To find the biaxial strain in the (100) plane that brings the band gap of ZrHfS4 (P2/m) to 0.693 eV (within 0.010 eV), I ran a series of WC calculations with FLEUR MaX-R8.1. Before these calculations, the structures had been relaxed with a different method, PBE+D3(BJ). For this one, runs can be done at -2, -1, 0, +1 and +2 % and nowhere in between.

Starting at 0 %, the run gives 0.638 eV. Too low, but a single run doesn't show the trend. A second run at -1 % gives 0.581 eV.

From the last two results, a straight line hits the target at roughly +1.0 %. The nearest setting, +1 %, gives 0.692 eV. That is within the tolerance, so the search stops here.